In this example we had 9 films that contain silver and wanted to find one with an electron affinity of 5.0 eV, within 0.1 eV. We calculated the electron affinity with LDA in CP2K, one candidate at a time.

We began by looking up the band gap of each candidate, which earlier calculations had already provided. These values are collected here.

| candidate | crystal structure | film | band gap (eV) |
|---|---|---|---|
| Cu6Ag2SeO3(0001) | – | 12 Å, Se at the surface | 0.9 |
| AgBr(11-20) | wurtzite | 13.1 Å | 1.4 |
| GaAgSe2(110) | I-42d | 4.2 Å | 2.2 |
| YAgSe2(11-20) | P3m1 | 8.3 Å | 1.6 |
| Ag2O(111) | Pn-3m | 5.4 Å | 0.7 |
| Cu3AgO2(0001) | – | 12 Å, O at the surface | 0.8 |
| Cu6Ag2SO3(0001) | – | 12 Å, S at the surface | 1.0 |
| InAgSe2(11-20) | P3m1 | 4.3 Å | 1.7 |
| AlAgSe2(110) | I-42d | 6.3 Å | 1.2 |

Among films that contain silver, a larger band gap had mostly gone together with a smaller electron affinity in earlier results. This pattern helped us decide which candidate to try.

Our first calculation was for Cu6Ag2SO3(0001), which gave 4.4 eV.

This was too low, so next we chose a crystal with a smaller band gap: Ag2O(111), whose band gap is 0.7 eV. It gave 5.0 eV.

This was the crystal we had been looking for, so the search stopped here.